To locate the strain along [001] under uniaxial stress giving a density of 6.382 g/cm³ (within 0.006 g/cm³) for GaInCu2O4 (C2/m), a series of PET-OMAD-S calculations was run in UPET 0.3.1. The grid of settings comprised -2, -1, 0, +1 and +2 % only.

The initial setting was 0 %, giving 6.356 g/cm³. Because stretching a crystal usually lowers its density, and the result up to that point was too low, −2 % was chosen next. It gave 6.415 g/cm³. The straight line through the previous two runs crossed the target at about −0.9 %. At −1 %, the setting nearest to this, the value was 6.386 g/cm³. The value was within the tolerance, and the search was complete after three runs.